Calculations with PET-OMat-S in UPET are used to find the strain along [001] under uniaxial stress at which ZnGeO3 (C2/c) has a volume per atom of 14.0 Å³, to within 0.1 Å³. The choice is limited to 0, +1.2, +2.4 and +3.6 %, because runs were possible only at these settings.

A first run at 0 % results in 12.5 Å³. Up to this point the value was too low. It is known that stretching a crystal usually gives it more volume, so the search moved to +1.2 % and obtained 12.6 Å³. The direction was right, but the step was too small. A run further on, at +2.4 %, gives 12.8 Å³. This moved toward the target without reaching it, so we go further to +3.6 %, which gives 14.0 Å³. This is within the tolerance, so the search ended after four runs.

The runs described so far are summarised below in the order in which they were made.

| strain (%) | volume per atom (Å³) |
|---|---|
| 0 | 12.5 |
| 1.2 | 12.6 |
| 2.4 | 12.8 |
| 3.6 | 14.0 |